Among 8 crystals that contain silicon, we look for a band gap of 4.9 eV, within 0.2 eV. Calculations with HSE03 in VASP test the candidates one after another. Each crystal structure was first relaxed with PBE, then used in these calculations. The mean atomic mass of each candidate is already known:

```
candidate  structure  mean atomic mass (u)
SiO2          rutile                 20.03
SiGe            R-3m                 50.36
TiSi2O6           C2                 22.23
Li4SiCO6          C2                 13.65
HfSiC2        P6_3mc                 57.65
HfSi2O6           C2                 36.74
ZrSi2O6           C2                 27.04
SiGe3O8         C2/m                 31.16
```

For crystals that contain silicon, earlier results help. When the mean atomic mass is higher, the band gap is mostly smaller. The choice follows this trend.

First up: ZrSi2O6, with a band gap of 6.5 eV. Too high. We move to a higher mean atomic mass and pick HfSi2O6 (36.74 u). The result is 6.4 eV. The value is above the target. Next is SiGe, with a higher mean atomic mass of 50.36 u. It gives 0.9 eV. The search ends here without a match. From the results so far and the rule behind the search, the wanted crystal should have a mean atomic mass between 36.74 u and 50.36 u. None of the untried candidates falls in that range. The closest result came from HfSi2O6, at 6.4 eV.